Among 10 crystals that contain nickel, we look for a Fermi velocity of 5.624 ×10⁵ m/s, to within 0.100 ×10⁵ m/s, running r2SCAN in VASP for one candidate after another.

Earlier calculations give the volume per atom of each candidate:

| candidate | structure | volume per atom (Å³) |
|---|---|---|
| Al2NiCu | P4mm | 12.69 |
| NiHg | P4/mmm | 15.21 |
| Co2NiCu | Pmm2 | 10.89 |
| AlNiAgRu | F-43m | 13.76 |
| NiPtRu2 | Pmmm | 13.33 |
| LiNiO2 | R-3m | 8.28 |
| ZnNi2C | Heusler | 9.89 |
| NiAg2 | Immm | 14.93 |
| InNi2Ag | Heusler | 14.33 |
| TaNi3 | Fm-3m | 12.22 |

The choice is guided by earlier results for crystals that contain nickel: where the volume per atom is larger, the Fermi velocity is mostly higher too.

The first candidate is AlNiAgRu, and its Fermi velocity comes out as 2.960 ×10⁵ m/s.

Since the result falls short of the target, NiHg follows, with a larger volume per atom of 15.21 Å³, and yields 5.627 ×10⁵ m/s.

With a result matching 5.624 ×10⁵ m/s, this crystal is the one looked for. It took two runs.